## WMoN2 (P3m1): setting maximum zone-centre phonon frequency without LO shift by strain along [0001] under uniaxial stress

This search looks for the strain along [0001] under uniaxial stress at which the maximum zone-centre phonon frequency without LO shift of WMoN2 (P3m1) comes to 522.5 cm⁻¹, to within 1.0 cm⁻¹. MACE-MPA-0 calculations, run in MACE 0.3.16. The available settings are 0, +0.75, +1.5 and +2.25 %, and no others can be run.

Run 1: 0 %, result 538.8 cm⁻¹. Starting at an end of the range gave a value that was too high. That leaves settings on one side only. The next run uses +0.75 % and gives 531.6 cm⁻¹. The last two runs put the target at about +1.70 % on a straight line. The closest setting, +1.5 %, gives 522.6 cm⁻¹. This is within tolerance of the target, so the search ends.